**A search among crystals of four elements for a crystal with a given elastic constant C44**

The question is which of 13 crystals of four elements has an elastic constant C44 of 51.66 GPa, within 3.00 GPa. We calculate the elastic constant C44 for one candidate at a time, with PET-OMat-S in UPET. We begin from values obtained in earlier calculations. The volume per atom of each candidate is shown below.

```
candidate,structure,volume per atom (Å³)
LaCeRu2Sn2,P-6m2,23.11
Li2NiCuO4,I-4m2,8.66
Li2TaPO6,R3,9.09
TiCoRuW,P4mm,14.02
MnAl2ReSn2,P-4m2,18.42
VCoRuSi6,P3m1,14.36
Y2AlInN4,P-4m2,15.23
Cs3NbAl2Ge3,P-62m,35.12
AlGa2Sb2As,P3m1,27.76
MnIn2FeO6,P-6m2,12.24
NiPd2IrSi2,P3m1,14.36
TiAlIrRu,P4mm,14.22
Y2Pt2BiSb,R3m,24.82
```

Previous results for crystals of four elements suggest a rule we can use here: a larger volume per atom mostly comes with a lower elastic constant C44. We pick candidates accordingly.

We begin with VCoRuSi6. Result: 102.78 GPa.

We are above the target and go to a larger volume per atom: the calculation for LaCeRu2Sn2, with a volume per atom of 23.11 Å³, yields 26.86 GPa.

Joining the two latest results by a straight line, we expect the target near a volume per atom of 20.25 Å³. We take MnAl2ReSn2, whose volume per atom of 18.42 Å³ is nearest, and obtain 51.13 GPa.

Hence this crystal is the one we set out to find, and the search ends.